The goal is a volume per atom of 11.6 Å³ for Mg3Si2SnN6 (P31m), with a tolerance of 0.1 Å³, and the setting we vary is the biaxial strain in the (11-20) plane. Each run is a PET-OMAD-S calculation in UPET. Runs exist for -1, 0, +1 and +2 %. Those are the only settings we can pick from.

Our first setting is 0 %, and it gives 11.8 Å³.

The value so far is too high. We know that stretching a crystal usually gives it more volume, so the next setting should lie on the side that corrects this. That points to -1 %, which gives 11.6 Å³. Since this is within the tolerance of the target value, there is no need for another run.